Which of the 10 crystals of space group P4/mmm has a transverse speed of sound of 4.335 km/s, within 0.040 km/s, is found by calculating candidates in turn with LDA in the unnamed code. From earlier calculations, the mean nearest-neighbour distance of every candidate is known. The values are:

| candidate | mean nearest-neighbour distance (Å) |
|---|---|
| GeSnPb2Se4 | 2.950 |
| SrSn2PbO6 | 2.177 |
| CoNiPt4 | 2.571 |
| ZnFe2Co4Si | 2.375 |
| Mn4FeCo3 | 2.391 |
| Ge2SnPbSe4 | 2.888 |
| Mn4Co3Pt | 2.440 |
| FeNiPt2 | 2.607 |
| CaSn2PbO6 | 2.161 |
| Rb2TaNbO6 | 2.160 |

For crystals of space group P4/mmm, earlier results indicate that the transverse speed of sound is mostly lower where the mean nearest-neighbour distance is larger. The choice of candidates follows this trend.

First candidate: CoNiPt4, with 2.405 km/s. Since the value is below the target, we move to a smaller mean nearest-neighbour distance and take Rb2TaNbO6, whose mean nearest-neighbour distance is 2.160 Å. The result is 4.359 km/s. The result is within the tolerance, so this is the crystal that was looked for.